# Finding a crystal with a target minimum direct gap among crystals that contain gallium

Here the search is over 11 crystals that contain gallium for a minimum direct gap of 1.7 eV, allowing 0.2 eV. The calculations are done one at a time with HSE06 in VASP 6.6.1. Before these calculations, the structures had been relaxed with a different method, r2SCAN. The table below lists the mean atomic mass of each candidate, which is known in advance.

| candidate | structure | mean atomic mass (u) |
|---|---|---|
| AlGa2P3 | I-4m2 | 43 |
| LiGaS2 | I-42d | 35 |
| Ga2CuSbS2 | I-4m2 | 65 |
| GaSnF5 | Immm | 40 |
| Sc5GaN6 | P4/mmm | 32 |
| GaInAu2S4 | I-42m | 88 |
| AlGa2Sb3 | I-4m2 | 89 |
| ScZnGaO4 | R3m | 35 |
| Ga3In2N5 | I-4m2 | 51 |
| Al2GaInP4 | P3m1 | 45 |
| AlGa2As3 | I-4m2 | 65 |

To choose the next candidate, it helps that for crystals that contain gallium a higher mean atomic mass has mostly gone with a smaller minimum direct gap in earlier results.

I started with ScZnGaO4, whose minimum direct gap comes out as 4.2 eV. That is too high, so the next candidate should have a higher mean atomic mass: Ga2CuSbS2, with 65 u. It gives 0.4 eV. Drawing a straight line through the last two points, the target corresponds to a mean atomic mass near 55 u. The nearest remaining crystal is Ga3In2N5 (51 u), which gives 1.6 eV. So this is the one, and the search ends after three runs.